Sought is the pressure at which CdF2 (fluorite) has a band gap of 3.933 eV, within 0.020 eV. Calculations with r2SCAN in VASP 6.6.1 are used. Only 0, 4, 8 and 12 GPa are supported as settings for new runs.

At 4 GPa, a value of 3.836 eV is obtained. The value is too low. To find which way to go, a run at 0 GPa is made, giving 3.719 eV.

The linear estimate based on the last two runs is 7.3 GPa. Taking the nearest available setting, 8 GPa, yields 3.937 eV. With this, 3.933 eV is matched within the tolerance after three runs, and the search is closed.

A complete list of the runs, in chronological order, is given below.

| pressure (GPa) | band gap (eV) |
|---|---|
| 4 | 3.836 |
| 0 | 3.719 |
| 8 | 3.937 |